I wanted to know at which biaxial strain in the (001) plane the volume per atom of Ca2SeSO6 (Pmn2_1) would come to 14.590 Å³, within 0.020 Å³. This was worked out with PET-OMat-S+D3(BJ) calculations in UPET 0.3.1. Because runs were possible at 0, +1.2, +2.4 and +3.6 % only, the search was restricted to this set of settings.

At 0 %, the first calculation gave 14.188 Å³. At this point the value was too low. From physics, stretching a crystal usually gives it more volume. Following this, +1.2 % was run next and gave 14.322 Å³.

From a straight line through the two most recent runs, the target lay at about +3.6 %. The next run was made at +3.6 %, the nearest available setting, and gave 14.576 Å³. The result was within the tolerance, and the search ended here after three runs.

The runs were recorded in the table below in the same order as they were made.

```
strain (%)  volume per atom (Å³)
0                         14.188
1.2                       14.322
3.6                       14.576
```